### Search over biaxial strain in its plane for the electron affinity of CrCl3 (single layer)

This search looks for the biaxial strain in its plane at which the electron affinity of CrCl3 (single layer) comes to 4.542 eV, to within 0.010 eV. HSE06 calculations, run in VASP 6.6.1. Structures were relaxed beforehand with PBEsol. The available settings are 0, +1, +2 and +3 %, and no others can be run.

At 0 % the result is 4.273 eV. Run one sat at the edge of the available settings and came out too low. With one side left to search, +2 % is next. Result: 4.443 eV. A straight line through the last two runs reaches the target near +3.2 %. Nearest available setting +3 % gives 4.540 eV. That meets the target of 4.542 eV within tolerance. Search closed after three runs.

The table below lists every run from this entry in order of execution.

| strain (%) | electron affinity (eV) |
|---|---|
| 0 | 4.273 |
| 2 | 4.443 |
| 3 | 4.540 |